The question is which of 11 films that contain lithium has a minimum direct gap of 4.8 eV, within 0.2 eV. We calculate the minimum direct gap with PBEsol in VASP, one candidate at a time.

So before starting, here is the mean nearest-neighbour distance of each candidate, as found in earlier calculations.

| candidate | crystal structure | film | mean nearest-neighbour distance (Å) |
|---|---|---|---|
| Li2PdO2(010) | Immm | 5.7 Å | 1.93 |
| NaLiSb2Se4(010) | Cm | 8.6 Å | 2.61 |
| LiSbTe2(10-10) | P-3m1 | 14.8 Å | 2.89 |
| CaLi4MgSi2(11-20) | R3m | 9.0 Å | 2.64 |
| LiScS2(11-20) | P-6m2 | 8.7 Å | 2.45 |
| Li2CN2(100) | I4/mmm | 7.3 Å | 1.54 |
| LiMgSb(110) | half-Heusler | 6.7 Å | 2.67 |
| Li3ICl2(110) | I4/mmm | 11.0 Å | 2.51 |
| LiBeBO3(010) | P-1 | 7.9 Å | 1.49 |
| KLiZnS2(100) | I-4m2 | 3.9 Å | 2.41 |
| Li2TaSbO6(11-20) | R-3 | 7.8 Å | 1.92 |

So for films that contain lithium, the earlier results suggest a rule: when the mean nearest-neighbour distance is larger, the minimum direct gap is mostly smaller. We use that to pick candidates.

1. The first candidate is LiSbTe2(10-10), which gives 1.0 eV.
2. We're under the target, so the next candidate should have a smaller mean nearest-neighbour distance. Li2TaSbO6(11-20) has 1.92 Å, and it comes out at 2.1 eV.
3. Too low. We go to a smaller mean nearest-neighbour distance and take LiBeBO3(010), whose mean nearest-neighbour distance is 1.49 Å. That gives 4.7 eV.

That meets the target of 4.8 eV within the tolerance, so this crystal is the answer. The search took three runs.